We search 13 point defects in crystals that contain carbon for a substitution energy of 1.5 eV, within 0.1 eV, running PET-MAD-S 1.6 in UPET on a single candidate at each step.

Earlier calculations give the change in volume per atom of each candidate, as listed below.

```json
[
  {"candidate": "Ti4TaAl2C3", "crystal structure": "R3m", "defect": "Cl-doped, cell of 40 atoms", "change in volume (%)": 1.270},
  {"candidate": "Si2Ge3C", "crystal structure": "Cm", "defect": "Ga-doped, cell of 36 atoms", "change in volume (%)": -0.208},
  {"candidate": "NbSiC2", "crystal structure": "P6_3mc", "defect": "Ta-doped, cell of 32 atoms", "change in volume (%)": -0.006},
  {"candidate": "Si4GeC3", "crystal structure": "Amm2", "defect": "In-doped, cell of 32 atoms", "change in volume (%)": 2.749},
  {"candidate": "SiGe2C", "crystal structure": "P-4m2", "defect": "Ga-doped, cell of 32 atoms", "change in volume (%)": 0.027},
  {"candidate": "Zr2AlC", "crystal structure": "P6_3/mmc", "defect": "N-doped, cell of 32 atoms", "change in volume (%)": -0.688},
  {"candidate": "Hf2TiC3", "crystal structure": "I4/mmm", "defect": "B-doped, cell of 30 atoms", "change in volume (%)": 0.745},
  {"candidate": "TiAl3C3", "crystal structure": "P6_3/mmc", "defect": "P-doped, cell of 42 atoms", "change in volume (%)": 2.216},
  {"candidate": "HfC", "crystal structure": "rock salt", "defect": "Ge-doped, cell of 32 atoms", "change in volume (%)": 3.378},
  {"candidate": "W2C", "crystal structure": "P-31m", "defect": "Cl-doped, cell of 27 atoms", "change in volume (%)": 4.161},
  {"candidate": "Hf2MoSiC4", "crystal structure": "P3m1", "defect": "B-doped, cell of 32 atoms", "change in volume (%)": 0.723},
  {"candidate": "TaSiC2", "crystal structure": "P3m1", "defect": "As-doped, cell of 32 atoms", "change in volume (%)": 2.179},
  {"candidate": "Sc2C", "crystal structure": "CdI2 type", "defect": "Mg-doped, cell of 27 atoms", "change in volume (%)": -0.028}
]
```

The search draws on earlier results for point defects in crystals that contain carbon, which show that a larger change in volume per atom mostly comes with a higher substitution energy. First, we calculate As-doped TaSiC2 and obtain 2.2 eV. This is too high, so the next candidate has a smaller change in volume per atom: Cl-doped Ti4TaAl2C3, at 1.270 %. It gives 1.5 eV. This meets the target of 1.5 eV, and the search stops after two runs.